Among 8 crystals of space group P3m1 that contain arsenic, a crystal with a minimum direct gap of 0.843 eV (tolerance 0.070 eV) is sought. Candidates are calculated one after the other with r2SCAN using VASP. All crystal structures had first been relaxed with PBEsol before the values were calculated.

Each candidate is listed with its mean atomic mass, which is known beforehand.

| candidate | mean atomic mass (u) |
|---|---|
| B3SbAs2 | 50.67 |
| Al2Ga6As7P | 64.23 |
| BaZn2AsP | 74.80 |
| B3BiAs2 | 65.21 |
| Mg2AsI | 62.61 |
| Al6As5P | 47.29 |
| AlInSbAs | 84.62 |
| AlIn2As3 | 80.23 |

Earlier results for crystals of space group P3m1 that contain arsenic show that a higher mean atomic mass mostly goes with a smaller minimum direct gap. This is used to guide the choice of candidates. The search is begun with Mg2AsI, for which 2.306 eV is obtained. Since the result is too high, a higher mean atomic mass is required. The candidate AlInSbAs (84.62 u) gives 0.362 eV. By a straight line through the last two points, the target lies near a mean atomic mass of 79.17 u. AlIn2As3, with 80.23 u, comes closest and gives 0.663 eV. A straight line through the last two results puts the target at a mean atomic mass of about 77.60 u. Of the remaining candidates, BaZn2AsP comes nearest (74.80 u) and gives 0.885 eV. This crystal is accordingly taken as the one that was looked for, and no further crystals are examined.